We look for a crystal among 10 crystals that contain sulfur whose electronic permittivity is 3.6, to within 0.3. Each candidate is calculated in turn, using PBEsol in VASP. The minimum direct gap of each candidate is known from earlier calculations. The values are listed below.

| candidate | minimum direct gap (eV) |
|---|---|
| Zn3SnSe2S2 (Cmm2) | 1.52 |
| Zn2BeSeS2 (I-4m2) | 2.32 |
| Ga2SiS (I-42d) | 1.37 |
| K6SeS2 (I4/mmm) | 2.25 |
| MgS (NiAs type) | 3.53 |
| Au3AsS3 (R3c) | 1.46 |
| Cs4SnS4 (P-43m) | 2.32 |
| GaInCdS4 (P222) | 1.49 |
| BaS (zinc blende) | 3.36 |
| HfSiS4 (I4_1/amd) | 1.81 |

Among crystals that contain sulfur, a larger minimum direct gap mostly goes with a lower electronic permittivity. The search uses this rule to choose the next candidate.

First, Zn3SnSe2S2 is calculated. The result is 8.9.

This is too high. A crystal with a larger minimum direct gap is next: Zn2BeSeS2, with 2.32 eV. It gives 6.3.

From a linear estimate through the last two points, the target lies at a minimum direct gap of about 3.15 eV. BaS, at 3.36 eV, comes closest and returns 3.8.

This crystal fulfils the target of 3.6. The search is complete.